Among 12 crystals of three elements, the aim is to find a crystal with a shortest interatomic distance of 2.380 Å, within 0.040 Å. Each candidate is calculated in turn, using LDA in the unnamed plane-wave code. The mean atomic mass of every candidate is already known and is listed in the table below.

```
candidate,structure,mean atomic mass (u)
SrTiO3,cubic perovskite,37
ZnGeP2,chalcopyrite,50
GaCuSe2,chalcopyrite,73
CsPbCl3,cubic perovskite,89
CdGeAs2,chalcopyrite,84
ZnSiP2,chalcopyrite,39
CsSnI3,cubic perovskite,126
CsPbBr3,cubic perovskite,116
LiNbO3,R3c,30
KTaO3,cubic perovskite,54
AgInTe2,chalcopyrite,119
BaTiO3,cubic perovskite,47
```

For crystals of three elements, a higher mean atomic mass has mostly been found together with a larger shortest interatomic distance in earlier results. The search uses this to decide which candidate to calculate next.

1. The first candidate is ZnSiP2, whose shortest interatomic distance comes out as 2.242 Å.
2. Since the result lies below the target, a crystal with a higher mean atomic mass is taken next: KTaO3, at 54 u, which gives 1.976 Å.
3. For KTaO3 the value moved away from the target, which the rule of thumb did not predict. The mean atomic mass therefore does not decide the outcome alone, and the search continues. Since the result lies below the target, a crystal with a higher mean atomic mass is taken next: CsPbCl3, at 89 u, which gives 2.760 Å.
4. From the last two points, a linear estimate suggests a mean atomic mass of roughly 72 u. The candidate nearest to this is GaCuSe2, with 73 u, and its result is 2.353 Å.

Since the result lies within the tolerance around the target of 2.380 Å, this crystal is the one sought, and the search is complete.